SiC (P6_3mc): setting density by biaxial strain in the (0001) plane

At which biaxial strain in the (0001) plane does SiC (P6_3mc) reach a density of 3.124 g/cm³, within 0.008 g/cm³? Runs with PBE in Quantum ESPRESSO 7.5 answer this. Only -1, 0, +1 and +2 % are open for calculation.

The first calculation, at 0 %, returns 3.175 g/cm³. As stretching a crystal usually lowers its density, a value that is too high calls for a step toward +2 %. That run gives 3.063 g/cm³.

Straight-line estimate: +0.9 %. Next run at +1 %, the nearest available, returns 3.119 g/cm³. This result is close enough to 3.124 g/cm³, and the search ends.